Finding the pressure that gives NaPTeSe (P3m1) a target volume per atom

For NaPTeSe (P3m1), the volume per atom should come to 28.391 Å³, within 0.200 Å³. Calculations with PBEsol in GPAW 26.7.0 determine the pressure needed. Calculations are available only at the following settings: 0, 1.5, 3 and 4.5 GPa.

The search begins at 0 GPa, with a result of 30.885 Å³. The value so far is too high. Since pressure lowers the volume per atom, the next run moves to 3 GPa, which gives 28.321 Å³. Here the result meets the tolerance, and the search ends.